This section looks for an electron affinity of 4.791 eV, to within 0.050 eV, among 10 films with (11-20) faces. The electron affinity of each candidate is computed separately with LDA in GPAW. Before these calculations, all structures had been relaxed with r2SCAN. For each candidate, the band gap from earlier calculations is given in the table.

| candidate | crystal structure | film | band gap (eV) |
|---|---|---|---|
| YTlS2(11-20) | R-3m | 5.9 Å | 0.88 |
| AlGaSbAs(11-20) | R3m | 6.3 Å | 0.18 |
| CdSiTeC(11-20) | R3m | 3.9 Å | 1.37 |
| GaBN2(11-20) | P3m1 | 5.7 Å | 1.90 |
| MgBe2As2(11-20) | P-3m1 | 15.1 Å | 0.76 |
| Ga2BSbAs2(11-20) | P3m1 | 9.7 Å | 0.58 |
| MgZnTe2(11-20) | R3m | 4.4 Å | 2.72 |
| Cd2HgTe2Se(11-20) | P3m1 | 6.8 Å | 1.03 |
| Ga2InSbAs2(11-20) | P3m1 | 8.5 Å | 0.82 |
| AlGeP(11-20) | P3m1 | 9.8 Å | 0.38 |

Since earlier results for films with (11-20) faces mostly pair a larger band gap with a smaller electron affinity, the candidates are chosen accordingly. Starting with CdSiTeC(11-20), the result is 4.251 eV. Below the target, the search moves to a smaller band gap and takes Ga2BSbAs2(11-20) (0.58 eV). This gives 4.451 eV. This lies below the target. With its smaller band gap of 0.18 eV, AlGaSbAs(11-20) is calculated next and gives 4.886 eV. A straight line through the last two results puts the target at a band gap of about 0.27 eV. Of the remaining candidates, AlGeP(11-20) comes nearest (0.38 eV) and gives 4.761 eV. The crystal matches the target value 4.791 eV within the tolerance, which ends the search.